### The minimum direct gap of crystals that contain lithium and the selection of a candidate

The search covered 13 crystals that contain lithium, and the aim was a minimum direct gap of 0.4 eV, within 0.1 eV. The minimum direct gap was obtained for each candidate in turn with PBE in GPAW. The atomic positions and cells had been relaxed with PBEsol before the present calculations were made.

Already known for all candidates was the mean atomic mass, as shown in the following table.

| candidate | structure | mean atomic mass (u) |
|---|---|---|
| Li4LaNbN4 | P2/m | 31.6 |
| LiTa2AgO6 | R32 | 57.3 |
| Li2AlInSe4 | I-4 | 58.9 |
| LiNbAlSbO6 | Pm | 34.5 |
| Li2AlInS4 | I-4 | 35.5 |
| Cs2LiScCl6 | R-3m | 53.0 |
| LiCl | rock salt | 21.2 |
| LiGaO2 | P4_12_12 | 27.2 |
| LiLaW2Se8 | I-4 | 95.4 |
| Li2AlInTe4 | I-4 | 83.3 |
| Li2GeO3 | Cmc2_1 | 22.4 |
| Rb2LiRhCl6 | P-3m1 | 49.3 |
| LiTa2CuO6 | R32 | 52.8 |

Previous results had indicated that, among crystals that contain lithium, a higher mean atomic mass usually meant a smaller minimum direct gap, and candidates were chosen with this in view. For Li2GeO3, the first candidate, the minimum direct gap was 3.9 eV. Too high a value led to Li2AlInTe4, whose mean atomic mass of 83.3 u was higher. The calculation gave 1.9 eV. As the value was above the target, LiLaW2Se8 was calculated next, having a higher mean atomic mass, 95.4 u. It gave 0.4 eV. With this, the crystal in question had been found, and the search concluded.